## Finding the pressure that gives HgCdTe2 (P-4m2) a chosen lattice parameter a

For HgCdTe2 (P-4m2), the pressure is to be found at which the lattice parameter a comes to 4.555 Å ± 0.005 Å. Each setting is calculated with PBEsol in SIESTA. We can perform runs at 0, 1, 2, 3 and 4 GPa, but at no other settings.

Run 1 is made at 0 GPa. It gives 4.614 Å. The value so far is too high. Since pressure usually shortens the lattice parameters, the next run moves to 2 GPa, which gives 4.554 Å. The result lies close enough to the target of 4.555 Å, and the search stops after two runs. An exact value of 4.555 Å would, by interpolation, lie at about 1.97 GPa.